**Share of O replaced by F and the lattice parameter c of Ba2ZrHfO6 (P4/mmm)**

The task is to find the share of O replaced by F that brings the lattice parameter c of Ba2ZrHfO6 (P4/mmm) to 8.4402 Å. A deviation of up to 0.0090 Å is accepted. We use PET-OMat-S in UPET. The available settings are 0, 4.17, 8.33 and 16.67 %. No others can be used.

At 4.17 %, the first run yields 8.4799 Å. The value is too high. A single run gives no direction, so we try 0 %. The result is 8.4376 Å.

This is within the tolerance, and the search ends. Interpolation between the runs puts an exact value of 8.4402 Å near 0.26 %.